Goal: the pressure at which the lattice parameter a of MgSiO3 (Cmcm) reaches 2.7099 Å, within 0.0010 Å. Calculations with PET-OMat-S in UPET answer this. Runs are possible only at 0, 1.5, 3 and 4.5 GPa.

Starting at 1.5 GPa gives 2.7120 Å. So far the result is too high, and pressure usually shortens the lattice parameters. The search therefore moves to 3 GPa, giving 2.7064 Å. Outcome: no suitable setting. The results for the neighbours 1.5 GPa and 3 GPa enclose 2.7099 Å, both outside the tolerance. 1.5 GPa is closest, giving 2.7120 Å. The line through both results meets the target at roughly 2.1 GPa.